# A screen of crystals of space group P3m1 that contain sulfur by maximum zone-centre phonon frequency without LO shift

Which of 12 crystals of space group P3m1 that contain sulfur has a maximum zone-centre phonon frequency without LO shift of 285.79 cm⁻¹, within 4.00 cm⁻¹? The maximum zone-centre phonon frequency without LO shift is calculated for one candidate at a time, with PBE in SIESTA 5.4.2. Below, the volume per atom of each candidate is given as found in earlier calculations.

| candidate | volume per atom (Å³) |
|---|---|
| Hg4SeS3 | 27.06 |
| ZnHg2SeS2 | 26.07 |
| Zn3HgSeS3 | 22.85 |
| Mg2Zn2SeS3 | 23.05 |
| Cd3HgSeS3 | 27.36 |
| Zn4TeSeS2 | 23.14 |
| Zn3CdS4 | 21.39 |
| MgZn2CdS4 | 22.68 |
| Cd2SeS | 27.50 |
| Zn2Hg2SeS3 | 24.59 |
| ZnHgS2 | 23.91 |
| ZnCdHgS3 | 24.57 |

Earlier results indicate that, for crystals of space group P3m1 that contain sulfur, the maximum zone-centre phonon frequency without LO shift is mostly lower where the volume per atom is larger. The choice of candidates follows this pattern.

For Cd2SeS, the first candidate, the calculated maximum zone-centre phonon frequency without LO shift is 261.66 cm⁻¹. The value falls short of the target, so the next choice is ZnHg2SeS2, whose volume per atom is smaller at 26.07 Å³. Its result is 286.98 cm⁻¹. This is the crystal that was sought, and no further candidates need to be checked.